# Search for a given minimum direct gap among crystals that contain bromine

Among 10 crystals that contain bromine, one is sought whose minimum direct gap equals 3.8 eV, to within 0.2 eV. Candidates are calculated one after another with GLLB-SC, using GPAW. The atomic positions and cell shapes were taken from earlier relaxations carried out with r2SCAN.

The mean atomic mass of each candidate is already known and is listed in the following table.

```
candidate   structure  mean atomic mass (u)
Cs2AgSbBr6      Fm-3m                    97
AgBr             Cmcm                    94
KBr         rock salt                    60
CsCu2Br3         Cmcm                    83
NaBr             Cmcm                    51
NaAuBr2          R-3m                    95
SrBrF          P4/nmm                    62
K4Br2O         I4/mmm                    47
Cs2AgBiBr6      Fm-3m                   106
K2SnBr6         Fm-3m                    75
```

The choice of candidates rests on earlier findings for crystals that contain bromine, according to which their mean atomic masses and minimum direct gaps mostly vary in opposite directions. Starting with AgBr, the calculated minimum direct gap amounts to 2.0 eV. Since the value falls short of the target, the search turns to a crystal with a lower mean atomic mass, namely CsCu2Br3 (83 u). The result is 3.7 eV. The result matches the target of 3.8 eV, so this crystal is the one sought, found after two runs.